The aim is to find the biaxial strain in the (100) plane that gives Ta5WN3 (Cm) a volume per atom of 12.971 Å³, to within 0.020 Å³. Runs with PBE in Quantum ESPRESSO settle the question. Runs are available only at the following settings: -3, -2, -1 and 0 %.

Starting at −1 %, the calculation gives 13.116 Å³.

At this point the value is too high. We know that stretching a crystal usually gives it more volume. Following that, the next choice is −3 %, and the result is 12.808 Å³.

A linear estimate from the last two runs points to about −1.9 %. The run is made at −2 %, the nearest available setting, and yields 12.959 Å³.

That is within the tolerance, so the search ends here.